Searching films that contain oxygen for a set ionisation energy

Among 8 films that contain oxygen, the aim was an ionisation energy of 7.12 eV to within 0.05 eV. Each candidate was calculated in turn with SCAN+rVV10 in VASP 6.6.1. The geometries used here came from an earlier relaxation with HSE06.

The table below lists the band gap of each candidate from earlier calculations.

| candidate | crystal structure | film | band gap (eV) |
|---|---|---|---|
| Bi2SeO6(110) | Ccce | 8.0 Å | 2.997 |
| Ca2PtO4(100) | Pbam | 14.3 Å | 0.645 |
| Sr2ScBiO6(11-20) | R-3 | 11.6 Å | 1.776 |
| GeO2(101) | P4_12_12 | 4.1 Å | 4.140 |
| LaBiO4(001) | C2/c | 10.3 Å | 1.217 |
| ZnGeO3(001) | Pnma | 10.0 Å | 1.888 |
| CaSnO3(11-20) | R-3 | 11.0 Å | 2.847 |
| TaGaO4(001) | P2/c | 7.4 Å | 3.381 |

The choice was guided by earlier results for films that contain oxygen: a larger band gap mostly went with a higher ionisation energy.

1. The search began with Sr2ScBiO6(11-20), at 6.23 eV.
2. This was too low, so the next candidate had a larger band gap: CaSnO3(11-20), at 2.847 eV. It gave 6.56 eV.
3. Since the result was too low, we chose TaGaO4(001), with a larger band gap of 3.381 eV. It gave 7.12 eV.

It met the target of 7.12 eV, so no further crystals were examined.